At what pressure is the density of CsKICl (P4/mmm) equal to 3.190 g/cm³, within 0.020 g/cm³? PBEsol calculations in GPAW 26.7.0 give the answer. Calculations can be done at 0, 0.5, 1 and 2 GPa and at no other setting.

Starting at 0 GPa gives 3.081 g/cm³.

So far the result is too low. Because pressure raises the density, the search moves to 0.5 GPa, which gives 3.197 g/cm³. This meets the target of 3.190 g/cm³ within the tolerance, and the search ends after two runs.